### Matching a wanted ionisation energy within films that contain tellurium

Here the goal is an ionisation energy of 5.55 eV, to within 0.01 eV, among 8 films that contain tellurium. I did the calculations one by one with PBE+D3 in SIESTA.

The table below lists the band gap of every candidate, as known from earlier calculations.

| candidate | crystal structure | film | band gap (eV) |
|---|---|---|---|
| CdHgTeS(11-20) | R3m | 6.6 Å | 1.2 |
| Zn3Te2S(10-10) | – | 11 Å, S at the surface | 1.6 |
| MgZnTe2(11-20) | P3m1 | 6.6 Å | 2.6 |
| ZnCdTeSe(11-20) | R3m | 4.3 Å | 2.2 |
| Zn3Te2Se(10-10) | – | 11 Å, Se at the surface | 1.8 |
| Mg2Zn3Te5(010) | R3m | 8.7 Å | 2.3 |
| ZnTe(10-10) | wurtzite | 11.3 Å | 1.9 |
| ZnHg2Te3(010) | Imm2 | 6.9 Å | 1.4 |

I chose the next candidate using a trend from earlier results: for films that contain tellurium, a larger band gap mostly means a higher ionisation energy. For Zn3Te2Se(10-10), my first candidate, the ionisation energy is 5.39 eV. To bring the value up, Mg2Zn3Te5(010) is chosen for its larger band gap (2.3 eV). Result: 5.55 eV. So this crystal is the answer, after two runs.